Which of 9 crystals that contain indium has a bulk modulus of 73 GPa within 1 GPa? The bulk modulus is calculated with PBE in VASP, one candidate at a time. Earlier calculations give the following values of formation energy for the candidates.

```
candidate             formation energy (eV/atom)
Al2InN3 (Immm)                            -0.540
Ga3InAs4 (P3m1)                           -0.289
YInPd (half-Heusler)                      -0.655
Al3GaIn2P6 (Cm)                           -0.447
In3Ni (P4/mmm)                             0.003
Al2InSb3 (P3m1)                           -0.138
In4AsP2N (R3m)                            -0.016
AlGaIn2Sb4 (R3m)                          -0.126
InS (rock salt)                           -0.396
```

For crystals that contain indium, earlier results indicate that the bulk modulus is mostly lower where the formation energy is higher. This guides the choice.

In3Ni comes first and gives 50 GPa. Being too low, the result calls for a lower formation energy. AlGaIn2Sb4, with -0.126 eV/atom, gives 41 GPa. The result for AlGaIn2Sb4 moved away from the target, against the rule of thumb, so the formation energy is not all that counts. The search continues. Since the result is too low, we turn to a lower formation energy and take Ga3InAs4 (-0.289 eV/atom). It gives 56 GPa. A straight line through the last two results puts the target at a formation energy of about -0.474 eV/atom. Of those left, Al3GaIn2P6 (-0.447 eV/atom) comes nearest and gives 73 GPa. The search therefore ends here, with this crystal as the one sought.